Choice of pressure for a target mean nearest-neighbour distance of ZnSiN2 (P-6m2)

The mean nearest-neighbour distance of ZnSiN2 (P-6m2) should reach 1.8261 Å, within 0.0008 Å. The pressure needed for this is found by rev-vdW-DF2 calculations in VASP 6.6.1. Results can be obtained for 0, 2, 4 and 8 GPa, but not for intermediate or other settings.

The first run, at 0 GPa, gives 1.8347 Å.

The current value is too high, and pressure usually brings the atoms closer together. The search therefore moves to 4 GPa, which yields 1.8261 Å. With the target of 1.8261 Å met within tolerance, no further run is needed. The search took two runs.